Task: find the biaxial strain in the (100) plane at which Ca2SiO4 (I4/mmm) has a mean nearest-neighbour distance of 1.925 Å (tolerance 0.002 Å). Method: PBE0, in the unnamed plane-wave code. Restriction: the setting is limited to -1, 0, +1 and +2 %.

First run, at 0 %: 1.940 Å.

The value is too high. Given that stretching a crystal usually moves its atoms apart, the appropriate next setting is −1 %. The run with −1 % gives 1.925 Å. This is close enough to the target, and the search ends here after two runs.